The minimum direct gap of 8 crystals of space group P1 is calculated one by one with HSE06 (VASP 6.6.1) until one reaches 4.185 eV within 0.200 eV. Mean nearest-neighbour distance for each candidate, from earlier calculations:

```
candidate   mean nearest-neighbour distance (Å)
Pt8SeS7                                   2.322
SiO2                                      1.611
GeO2                                      1.733
Al2CuAgTe4                                2.600
Al2TeSe2                                  2.411
SnO2                                      1.929
Mg2AsP7                                   2.274
Ga2TeSe2                                  2.432
```

The choice of candidates relies on earlier results for crystals of space group P1, in which a larger mean nearest-neighbour distance has mostly come with a smaller minimum direct gap.

Began with Al2TeSe2, which gives 3.009 eV. This is too low, so the next candidate has a smaller mean nearest-neighbour distance: Mg2AsP7, with 2.274 Å. It gives 1.253 eV. Mg2AsP7 moved the result away from the target, against the rule of thumb. Mean nearest-neighbour distance does not decide alone. Search continues. To bring the result up, SnO2 is calculated next, with a smaller mean nearest-neighbour distance of 1.929 Å. It gives 4.079 eV. That meets the target of 4.185 eV, so this crystal is the one looked for. Stopped after three runs.